We look for the pressure that brings the lattice parameter c of InAlN2 (P-6m2) to 4.50 Å, with a tolerance of 0.01 Å. Each run uses SCAN in VASP. For this task, you pick your runs from 0, 4, 8 and 16 GPa and from nothing else.

The search begins at 16 GPa, which gives 4.43 Å. The current value is too low. From physics we know that pressure usually shortens the lattice parameters, so 8 GPa is the sensible next choice. It yields 4.50 Å. The value is within the tolerance, and the search ends after two runs.